### Setting the mean nearest-neighbour distance of Si5GeC4 (Imm2) by varying the biaxial strain in the (001) plane

We look for the biaxial strain in the (001) plane that brings the mean nearest-neighbour distance of Si5GeC4 (Imm2) to 1.937 Å, allowing a tolerance of 0.001 Å. The calculations use r2SCAN in VASP. Calculations are available only at -2.25, -1.5, -0.75 and 0 %, so the answer has to be one of these settings.

At 0 %, the starting point, the result is 1.943 Å. Because stretching a crystal usually moves its atoms apart and the current value is too high, the search moves to −0.75 %. The result there is 1.937 Å. That is close enough to 1.937 Å, and the search stops after two runs.